Finding the share of Se replaced by Te at which BeSe (zinc blende) reaches a target density

The task is to bring the density of BeSe (zinc blende) to 4.208 g/cm³, within 0.040 g/cm³, by changing the share of Se replaced by Te. Each run is a PBE calculation in GPAW. The available settings are 0, 16.7, 50, 83.3 and 100 %. Runs at any other setting are not possible.

The first run, at 100 %, gives 4.994 g/cm³. The first run used the setting at one end of the range, and its result was too high. Only settings on one side remain. The next run uses 83.3 % and gives 4.898 g/cm³. This is closer, but still short of the target. The next run is at 50 %, further on. The result is 4.667 g/cm³. We moved the right way but not far enough. At 0 % we get 4.192 g/cm³. It is within the tolerance. So four runs were enough to reach the target. Between the runs, the exact value 4.208 g/cm³ lies at about 1.7 %.